Calculations with MACE-MPA-0 in MACE are used to find the pressure at which CoW5 (Cmmm) has a lattice parameter c of 4.3448 Å. A deviation of up to 0.0020 Å is accepted. Runs can only be done at 0, 2.5, 5 and 7.5 GPa.

The first run, at 0 GPa, gives 4.3687 Å.

The current result is too high, and pressure usually shortens the lattice parameters. The search therefore continues with 5 GPa, which gives 4.3442 Å.

That meets the target within the tolerance, so the search finishes with two runs.